### Candidates among crystals that contain lanthanum for a set bulk modulus

PET-OMat-S calculations in UPET 0.3.1 are run on 10 crystals that contain lanthanum, one at a time, until one shows a bulk modulus of 96 GPa within 4 GPa.

The mean nearest-neighbour distance of every candidate is known from earlier calculations and listed below.

```
candidate,mean nearest-neighbour distance (Å)
La2TiGaO6 (P4/mmm),2.12
LaAl2N3 (P-3m1),2.19
LaGa3 (Cu3Au type),3.17
LaYCo4Au4As4 (Pm),2.54
NaLi2LaSb2 (P-3m1),2.94
LaScCrGa6 (F-43m),2.62
La2PN (P4/mmm),2.87
LaPrAl2Si2 (Imm2),2.72
La2ZnAu (P4/mmm),3.26
La2AlGaNi8 (P-6m2),2.53
```

The choice follows a trend from earlier results for crystals that contain lanthanum: where the mean nearest-neighbour distance is larger, the bulk modulus is mostly lower.

We begin with LaGa3. Its bulk modulus comes out as 60 GPa. The last result is below the target, so La2PN follows, whose mean nearest-neighbour distance of 2.87 Å is smaller. It yields 94 GPa. This is the crystal the search was looking for. It took two runs.